The task is to find the pressure at which In (I4/mmm) has a phonon-limited resistivity at 300 K of 6.4 μΩ cm, to within 0.1 μΩ cm. The calculations use PBEsol in the unnamed code. We can only run the calculation at the following settings: 0, 0.5, 1 and 1.5 GPa.

At 0 GPa, the starting point, the result is 7.7 μΩ cm. With the first run at one end of the range giving too high a value, the search can only continue toward the other end. The next step is 0.5 GPa, which yields 7.2 μΩ cm.

The linear estimate from the two latest results is about 1.30 GPa. The closest setting to that is 1.5 GPa, which gives 6.4 μΩ cm. That is within the tolerance, and the search ends here.

The table below lists every run described above, in the order in which it was made.

```
pressure (GPa)  resistivity from phonons at 300 K (μΩ cm)
0                                                     7.7
0.5                                                   7.2
1.5                                                   6.4
```